The band gap of crystals of space group Pnma and the search for a given value

I searched 14 crystals of space group Pnma for a band gap of 1.83 eV, allowing 0.20 eV. The calculations were made with PBE in Quantum ESPRESSO 7.5, one candidate after another.

The following table gives the mean nearest-neighbour distance of the candidates, taken from earlier calculations.

| candidate | mean nearest-neighbour distance (Å) |
|---|---|
| TiNiSi | 2.401 |
| Sc2Se3 | 2.760 |
| In2SiO5 | 1.802 |
| AlHO2 | 1.387 |
| SrZrO3 | 2.197 |
| WPb2O5 | 2.056 |
| Sc2Pt | 2.700 |
| CaF2 | 2.333 |
| MgSiO3 | 1.854 |
| HfNbP | 2.602 |
| La2O3 | 2.420 |
| LiMnPO4 | 1.722 |
| TiB | 2.082 |
| CoPdAs | 2.394 |

For crystals of space group Pnma, earlier results indicate that the band gap is mostly smaller where the mean nearest-neighbour distance is larger. The choice of candidates followed this.

Starting with TiB, I obtained a band gap of 0.00 eV. To bring the value up, the next crystal needed a smaller mean nearest-neighbour distance. I took In2SiO5, with 1.802 Å, and the result was 2.10 eV. From a linear estimate through the last two results, a mean nearest-neighbour distance of about 1.838 Å would be needed. The nearest candidate left was MgSiO3, at 1.854 Å, giving 5.51 eV. Contrary to the rule of thumb, MgSiO3 moved the result away from the target. The mean nearest-neighbour distance clearly does not decide the matter alone, and the search went on. As the value was too high, I moved to WPb2O5, whose mean nearest-neighbour distance of 2.056 Å is larger. It gave 1.73 eV. The search can stop here, as this crystal matches the target value, 1.83 eV.